The question addressed is at which isotropic strain the pressure of P (black phosphorus) comes to 6.6 GPa, within 0.4 GPa. It is answered with PBEsol calculations in the unnamed code. No settings other than -3.57, -1.94, -0.19 and +0.83 % can be used for runs.

A value of -1.3 GPa results from the initial run at +0.83 %. Because compressing the lattice raises the pressure, and the value so far is too low, the search was moved to -1.94 %. A value of 3.5 GPa was found.

A straight-line estimate through the last two points gives about -3.7 %. The nearest available setting is -3.57 %, and it yields 6.8 GPa. This is within the tolerance, and the search ends after three runs.